**Search for a specified band gap among films with (010) faces**

The task is to identify which of 11 films with (010) faces has a band gap of 0.6 eV, within 0.1 eV. The band gap is calculated for one candidate at a time with LDA in Quantum ESPRESSO 7.5.

The table below lists the mean nearest-neighbour distance of each candidate, as known from earlier calculations.

| candidate | crystal structure | film | mean nearest-neighbour distance (Å) |
|---|---|---|---|
| NbMo5(010) | Cmmm | 20.0 Å | 2.6712 |
| ZrO2(010) | P2_1/c | 7.8 Å | 2.0041 |
| Hf2Ti7(010) | Amm2 | 6.8 Å | 2.6733 |
| ZrTiO4(010) | Pc | 9.8 Å | 1.8806 |
| Ga3AlN4(010) | Cm | 7.9 Å | 1.8546 |
| ZrHfO4(010) | Pc | 15.0 Å | 2.0486 |
| Mn3SeS2(010) | Immm | 9.8 Å | 2.3824 |
| ReW(010) | – | 9 Å, Re at the surface | 2.6145 |
| PdS2(010) | Pbca | 5.6 Å | 2.1501 |
| TiO2(010) | Pnma | 9.2 Å | 1.8055 |
| BaSrCuO3(010) | Imm2 | 8.0 Å | 2.0827 |

The selection relies on a trend seen in earlier results for films with (010) faces: those with a larger mean nearest-neighbour distance mostly have a smaller band gap.

A first calculation, for ZrO2(010), gives 2.1 eV. To lower the result, the next crystal has a larger mean nearest-neighbour distance: Mn3SeS2(010), at 2.3824 Å. Its calculation gives 0.0 eV. Since the result falls short of the target, the next candidate should have a smaller mean nearest-neighbour distance. This is PdS2(010) (2.1501 Å), which gives 0.6 eV. This crystal matches the target of 0.6 eV within the tolerance. The search ends after three runs.